The task was to find the strain along [1-100] under uniaxial stress that brought the static permittivity of Ba4Ta2O9 (P6_3/m) to 16.49, within 0.07. Each run was an r2SCAN calculation done in the unnamed plane-wave code. We could only run calculations at -2.4, -1.2, 0, +1.2 and +2.4 %, so we limited the search to these settings.

We began with a run at +1.2 %, which gave 17.38. That was too high. To learn which way the value changed, we ran a second calculation at +2.4 %, which gave 17.83.

From the last two points, a straight line gave about -1.2 % for the target. The nearest available setting was -1.2 %. It gave 16.72. A straight line through the last two runs reached the target at about -1.9 %. The nearest setting available was -2.4 %, which gave 16.49. That met the target: at -2.4 % the value was 16.49. We needed four runs in total to reach 16.49.

The following table summarizes each run described above, from the first to the last.

<table>
<tr><th>strain (%)</th><th>static relative permittivity</th></tr>
<tr><td>1.2</td><td>17.38</td></tr>
<tr><td>2.4</td><td>17.83</td></tr>
<tr><td>-1.2</td><td>16.72</td></tr>
<tr><td>-2.4</td><td>16.49</td></tr>
</table>